Determination of the biaxial strain in the (0001) plane at which GaBSbAs (R3m) attains a prescribed volume per atom

Calculations with PBEsol, performed with Quantum ESPRESSO, are used to establish at which biaxial strain in the (0001) plane the volume per atom of GaBSbAs (R3m) comes to 20.539 Å³ within 0.040 Å³. The settings open to calculation are restricted to 0, +0.8, +1.6 and +2.4 %.

The starting point is 0 %, for which 20.247 Å³ is found. Because the current result is too low and stretching a crystal usually gives it more volume, the search proceeds to +0.8 %. The value found there is 20.525 Å³. This is within the tolerance, and the search ends.